How to search silicon-doped crystals for a target maximum gap near the Fermi level

Here we search among 12 silicon-doped crystals for a maximum gap near the Fermi level of 3.4 eV. A result within 0.1 eV counts as a match. We calculate the candidates one after another with r2SCAN in the unnamed plane-wave code.

The following table gives one value per candidate: its distance to the site's neighbours, as found in earlier calculations.

| candidate | crystal structure | defect | mean distance to neighbours (Å) |
|---|---|---|---|
| Zn2GeSnAs4 | I-4 | Si-doped, cell of 40 atoms | 2.387 |
| NaNO3 | R-3c | Si-doped, cell of 30 atoms | 1.560 |
| PtS | P4_2/mmc | Si-doped, cell of 32 atoms | 2.313 |
| AuPS4 | I-4 | Si-doped, cell of 24 atoms | 2.153 |
| BeSnAs2 | I-42d | Si-doped, cell of 32 atoms | 2.409 |
| ZnGeO3 | Pnma | Si-doped, cell of 40 atoms | 1.821 |
| GaInAsP | Cm | Si-doped, cell of 36 atoms | 2.322 |
| GeS2 | I-42d | Si-doped, cell of 48 atoms | 2.137 |
| Al6Ge5 | R-3c | Si-doped, cell of 66 atoms | 2.574 |
| AlGa2N3 | R3 | Si-doped, cell of 48 atoms | 1.788 |
| In2CS | R3m | Si-doped, cell of 52 atoms | 1.786 |
| Y2CN2O2 | P6_3/mmc | Si-doped, cell of 42 atoms | 1.572 |

When we choose among the candidates, a pattern from earlier results helps. In silicon-doped crystals, those with a larger distance to the site's neighbours mostly have a smaller maximum gap near the Fermi level.

We start with Si-doped PtS, whose maximum gap near the Fermi level comes out as 0.4 eV. Too low, so next comes Si-doped NaNO3 with a smaller distance to the site's neighbours of 1.560 Å, giving 3.5 eV. This matches the target of 3.4 eV, so this crystal is the one we were looking for. The search took two runs.